Using PBEsol in VASP, the strain along [001] under uniaxial stress was adjusted from run to run to bring the uniaxial stress of HfTiSn2O6 (Amm2) to 2.708 GPa, within 0.300 GPa. The available settings are limited to -2.4, -1.2, +1.2 and +2.4 %.

At +1.2 %, the starting point, the result is 1.365 GPa. It is known that more stretching needs more tensile stress. As the value at this point was too low, +2.4 % was chosen next and returned 2.632 GPa. This meets the target within the tolerance, and the search finished after two runs.